Finding the share of Ti replaced by Ge that gives TiO2 (P6_3/mmc) the wanted lattice parameter c

I want to know at which share of Ti replaced by Ge the lattice parameter c of TiO2 (P6_3/mmc) comes to 9.6390 Å, within 0.0200 Å. To find out, I run WC calculations in SIESTA 5.4.2. The settings at which I am able to carry out runs are 0, 25, 50, 75 and 100 %.

I start with a run at 100 % and obtain 9.2685 Å.

At the extreme setting I started from, the result was too low. With just one direction left open, 50 % is next, and it gives 9.4483 Å.

The direction was right and the step too small. At 25 %, further on, the value is 9.5481 Å.

A straight line through the last two runs reaches the target at about 2 %. The nearest setting available is 0 %, which gives 9.6297 Å.

This is within the tolerance, so the search ends here.